Using PET-OMat-S in UPET, we look for the strain along [100] under uniaxial stress at which Ga2In6Te7S (Amm2) has a transverse strain of −0.551 %, give or take 0.060 %. The workflow supports runs at -2, -1, +1 and +2 % and at no other settings.

We start at −1 %, which gives 0.287 %. So far the result is too high. We know that a crystal that is stretched in one direction usually shrinks across it, and that points the search toward +1 %. The run with +1 % gave −0.291 %. The linear estimate from the last two runs is about +1.9 %. The nearest setting we can use is +2 %, and it gives −0.587 %. That falls within the tolerance, which finishes the search after three runs.

For reference, here are all the runs described above, in the order we made them.

```
strain (%)  transverse strain (%)
−1                          0.287
1                          −0.291
2                          −0.587
```